At which biaxial strain in the (0001) plane does the volume per atom of YAl3 (P6_3/mmc) reach 18.862 Å³, to within 0.040 Å³? Calculations with PBEsol in GPAW 26.7.0 can answer that. The calculations can only be run at a fixed set of settings: -3.6, -2.4, -1.2 and 0 %.

Starting at 0 %, the calculation gives 19.191 Å³. It is well established that stretching a crystal usually gives it more volume. Given that the current value is too high, -2.4 % is the natural next choice, and it yields 18.576 Å³. Going by a straight line through the last two runs, the target should be near -1.3 %. The nearest setting, -1.2 %, produces 18.838 Å³. That meets the target within the tolerance, so no further runs are needed.